The question was at which share of Se replaced by Te the density of Ga2Se3 (Cc) would reach 5.70 g/cm³, within 0.03 g/cm³, and we answered it with PBEsol calculations in GPAW. Only the settings 0, 33.3, 66.7, 83.3 and 100 % are admissible for the calculations.

At 33.3 %, the starting point, the calculation gave 5.30 g/cm³. The value was below the target, but a single point did not show the direction, so we tried 66.7 % next and got 5.47 g/cm³. The last change helped but fell short, so the next run went further, at 83.3 %, and gave 5.57 g/cm³. Since the last step had not gone far enough, we went on past it to 100 %. That gave 5.70 g/cm³. So we had hit the target within the tolerance and stopped.